Calculations with PBEsol, performed in GPAW 26.7.0, were used to establish at which biaxial strain in the (001) plane the volume per atom of RbAgO (I4/mmm) came to 23.69 Å³ within a tolerance of 0.03 Å³. Only the settings -1.5, -1, -0.5 and 0 % were accessible to the calculations.

The search began at 0 %, where the result was 23.85 Å³.

The current value was too high, and because stretching a crystal usually gives it more volume, the search turned to the side this implied. At -0.5 % the result was 23.68 Å³.

This value satisfied the tolerance set for the target, and the search finished after two runs in total.